### Density of Mg2ZnO3 (P-6m2) as a function of biaxial strain in the (0001) plane

Which biaxial strain in the (0001) plane gives Mg2ZnO3 (P-6m2) a density of 4.041 g/cm³, within 0.005 g/cm³? Runs with PET-OMAD-S in UPET settle it. Runs are possible only at the following settings: -1, -0.5, 0, +0.5 and +1 %.

A run at 0 % yields 4.016 g/cm³. The current value is too low. It is known that stretching a crystal usually lowers its density. This points to −1 %, and the run there gives 4.066 g/cm³. By a straight line through the last two points, the target lies at about −0.50 %. −0.5 % is the nearest setting and gives 4.041 g/cm³. Close enough to the target. Search finished after three runs.